**Searching crystals of three elements for a given minimum direct gap**

This entry searches 10 crystals of three elements for a minimum direct gap of 4.3 eV within 0.1 eV, calculating one candidate at a time by PBEsol in VASP. Before these calculations I relaxed the crystal structures with a different method, PBE. Known beforehand is the mean atomic mass of each candidate. It is listed here.

| candidate | mean atomic mass (u) |
|---|---|
| LaTaO4 (P-4m2) | 63.98 |
| CsTlCl3 (Fm-3m) | 88.73 |
| ScBiO3 (R3m) | 60.39 |
| Sr4Bi2O (I4/mmm) | 112.06 |
| BaCO3 (Pnma) | 39.47 |
| AlGa4As5 (I-4m2) | 68.05 |
| Zr3HfSe8 (I-42m) | 90.33 |
| ZrSi2O6 (C222) | 27.04 |
| LiPS3 (C2/m) | 26.82 |
| NaBiO2 (C2/m) | 65.99 |

Earlier results for crystals of three elements show that those with a higher mean atomic mass mostly have a smaller minimum direct gap, and I use this to guide the choice.

Beginning with Sr4Bi2O, I get 0.9 eV. The value falls short of the target. Next comes ScBiO3, with a lower mean atomic mass of 60.39 u, and it gives 3.4 eV. From the last two results, a straight line points to a mean atomic mass of about 41.79 u. I take BaCO3, whose mean atomic mass of 39.47 u is the closest remaining, and get 4.3 eV. So this is the crystal the search was meant to find.